### The minimum direct gap of crystals that contain zirconium and the search for a given value

The question was which of 13 crystals that contain zirconium has a minimum direct gap of 3.8 eV, within 0.1 eV. The minimum direct gap had to be calculated with PBE in CP2K 2026.2 for one candidate at a time. As a starting point, here are the mean nearest-neighbour distances of the candidates from earlier calculations.

| candidate | structure | mean nearest-neighbour distance (Å) |
|---|---|---|
| Cs2ZrWCl6 | P-3m1 | 2.7684 |
| ZrTiO4 | P-3m1 | 1.8611 |
| ZrHf3S8 | I-42m | 2.5061 |
| ZrSi2SnO8 | I-4m2 | 1.7306 |
| BaSrZr2O6 | R3m | 2.2562 |
| ZrSi5Ge6 | C2 | 2.4506 |
| BaNaZrBiO6 | F-43m | 2.2781 |
| ZrHf3O8 | C222 | 2.0553 |
| NaLaZr2O6 | Imm2 | 2.1597 |
| ZrSe2 | Pbcn | 2.6447 |
| Ba3Zr2HfO9 | P4/mmm | 2.2834 |
| Zr3HfSe8 | P-42m | 2.6909 |
| ZrGePbO6 | P2 | 1.8579 |

Earlier results for crystals that contain zirconium show that those with a larger mean nearest-neighbour distance mostly have a smaller minimum direct gap. I used this to guide the choice of candidates.

The first candidate was BaSrZr2O6, for which the minimum direct gap came out as 3.2 eV.

The result being too low, the next candidate was NaLaZr2O6, which has a smaller mean nearest-neighbour distance (2.1597 Å). It gave 3.8 eV.

That result identifies the crystal I was looking for, and no further candidates were examined.